### Determination of the pressure that sets the density of states near the Fermi level of TiNbAlRu (F-43m)

To find the pressure giving TiNbAlRu (F-43m) a density of states near the Fermi level of 1.28 states/eV per atom (tolerance 0.01 states/eV per atom), a series of PBE calculations was run in VASP 6.6.1. Permitted settings for the runs: 0, 2.5, 5, 7.5 and 10 GPa.

At 0 GPa, the calculated value is 1.36 states/eV per atom.

Starting from an end setting gave a result that is too high. The search therefore proceeds in the one direction left open, to 5 GPa, where the result is 1.28 states/eV per atom. The result is within the tolerance, so no further runs are needed. Total: two runs.